The biaxial strain in the (001) plane required for SiGe2SnO8 (Cmm2) to have a band gap of 3.310 eV, within a tolerance of 0.020 eV, is found through a series of HSE06@PBE calculations in GPAW 26.7.0. A relaxation with PBE preceded these calculations and supplied the crystal structures. Runs can be carried out at -2, -1, 0, +1 and +2 %, and at no other setting.

The first run, at 0 %, gives 3.202 eV. As the value falls short of the target and the direction of change is not yet known, a further run at +1 % is made. It yields 3.103 eV.

A linear estimate from the last two results places the target near −1.1 %. The closest setting available, −1 %, yields 3.323 eV. The result therefore matches the target of 3.310 eV within the tolerance, and no further runs are needed.